### Which share of In replaced by Al gives In3Se2S (single layer) the wanted mean nearest-neighbour distance

Using VASP 6.6.1 with r2SCAN, runs for In3Se2S (single layer) at different values of share of In replaced by Al are made until the mean nearest-neighbour distance comes within 0.004 Å of 2.388 Å. Of all possible settings, only 0, 33.3, 50, 83.3 and 100 % can be used in a run.

The search starts at 83.3 %, which gives 2.399 Å.

That is too high, and one run does not show which way to move, so a second run goes at 50 %. It gives 2.439 Å.

Drawing a straight line through the two latest results puts the target at about 92 %, so 100 % is used as the nearest available setting. Result: 2.390 Å.

Close enough to 2.388 Å. Done after three runs.